Crystals of space group P6_3/mmc: a search by volume per atom

Among 10 crystals of space group P6_3/mmc, we want one whose volume per atom comes to 28.154 Å³, within 0.400 Å³. The calculations use PBEsol in GPAW 26.7.0, one candidate at a time. Here is the mean atomic mass of each candidate, which is already known:

| candidate | mean atomic mass (u) |
|---|---|
| Nb2BS | 57.2 |
| Ru2B3 | 46.9 |
| Ti2GeC | 45.1 |
| YAl3 | 42.5 |
| LiB | 8.9 |
| MnBe2 | 24.3 |
| AlCuO2 | 30.6 |
| ZnTe | 96.5 |
| LuYO3 | 62.4 |
| Ti3In | 64.6 |

We can use a trend seen in earlier results for crystals of space group P6_3/mmc. Those with a higher mean atomic mass mostly have a larger volume per atom, which tells us where to look.

Our first candidate, MnBe2, gives 8.260 Å³.

We are below the target, which points to a higher mean atomic mass. The next candidate is ZnTe, with a mean atomic mass of 96.5 u, and it gives 27.941 Å³.

This crystal matches the target of 28.154 Å³, so we are done after two runs.